# Finding the biaxial strain in the (010) plane that gives PtIr7 (Cmmm) the wanted mean nearest-neighbour distance

We want to find the biaxial strain in the (010) plane at which PtIr7 (Cmmm) has a mean nearest-neighbour distance of 2.730 Å, within 0.001 Å. The runs are done with r2SCAN in VASP. Keep in mind that calculations are available only at -2.4, -1.2, 0, +1.2 and +2.4 %, so the answer has to be one of these settings.

The calculation at 0 % comes out at 2.714 Å.

So far the result is too low. Recall that stretching a crystal usually moves its atoms apart. Following that, we try +2.4 % next and obtain 2.732 Å.

The results at 0 % and +2.4 % lie on either side of the target. A run at +1.2 %, between the two, gives 2.730 Å.

The result lies within the tolerance, and we are done.

For reference, here are all the runs in the order they were carried out.

```
strain (%)  mean nearest-neighbour distance (Å)
0                                         2.714
2.4                                       2.732
1.2                                       2.730
```